Target: a band gap of 0.481 eV (within 0.040 eV) among 9 crystals of space group Fddd. Candidates are calculated one at a time with WC using SIESTA 5.4.2. The crystal structures were relaxed beforehand with PBE.

Each candidate with its known mean atomic mass:

```
candidate	mean atomic mass (u)
MgMn2O4	28
Na2PtO3	48
K2Pd3Te4	101
CaMn2O4	31
Mn2CdO4	41
Mn2HgO4	53
SrMn2O4	37
Rb2Pd3Te4	111
K2Au2GeSe4	96
```

In earlier results for crystals of space group Fddd, those whose mean atomic mass is higher mostly have a smaller band gap. The selection follows this rule, restricted to crystals of space group Fddd. K2Au2GeSe4 comes first and gives 1.252 eV. Too high: the search moves to a higher mean atomic mass, choosing Rb2Pd3Te4 (111 u). The result is 0.488 eV. The value lies within the tolerance, so this crystal is the answer to the search.